Among 9 crystals of three elements, the one with a formation energy of -1.627 eV/atom, within 0.080 eV/atom, is sought. The formation energy is calculated for one candidate at a time, with PBE in Quantum ESPRESSO 7.5.

Known values of mean atomic mass are given for all candidates in the following table.

```
candidate	mean atomic mass (u)
Au7SiGe (P3m1)	164.39
Co4RuSi10 (I4/mmm)	41.18
Ta3MoSi4 (Pm)	93.89
ZrMoC2 (R-3m)	52.80
ScBiO3 (R3c)	60.39
TiCoO3 (R-3)	30.96
AuPdGe2 (Pmn2_1)	112.16
CrCoGe2 (P2_1)	64.05
Ti4NbN5 (I4/m)	35.44
```

The choice is guided by earlier results for crystals of three elements. In these, a higher mean atomic mass mostly went with a higher formation energy.

1. For CrCoGe2, taken first, a formation energy of -0.053 eV/atom is found.
2. Too high a value is found. Next comes TiCoO3, whose mean atomic mass is lower, at 30.96 u. The result is -2.077 eV/atom.
3. A straight line through the last two results puts the target at a mean atomic mass of about 38.32 u. Of the crystals left, Co4RuSi10 comes nearest, with 41.18 u. It gives -0.409 eV/atom.
4. A linear estimate points to a mean atomic mass of about 33.72 u. Among the remaining crystals, Ti4NbN5 is closest (35.44 u). For it, -1.605 eV/atom is found.

The target of -1.627 eV/atom is met by this crystal. The search stops here.